The task is to find the strain along [0001] under uniaxial stress giving Ti2AlC (P6_3/mmc) a uniaxial stress of -2.50 GPa, to within 0.50 GPa. Runs are done with r2SCAN in VASP. Only the settings -2, -1, +1 and +2 % are available for runs.

Run 1 at -2 % gives -5.67 GPa. It is known that more stretching needs more tensile stress. With the value too low, the next setting is -1 %, and it gives -2.80 GPa. This is close enough to the target, and the search ends after two runs.